The question addressed here is at which biaxial strain in its plane the minimum direct gap of Pt3SeS5 (single layer) equals 1.78 eV to within 0.01 eV. Calculations with PBE in VASP are used to answer it. The available runs are restricted to the settings 0, +0.75, +1.5 and +2.25 %.

The search starts at 0 %, where the result is 1.85 eV. Because the initial run was made at the extreme setting and its value was too high, the search could continue in one direction only. At +0.75 % the value is 1.78 eV. This lies within the tolerance, and the search is complete after two runs.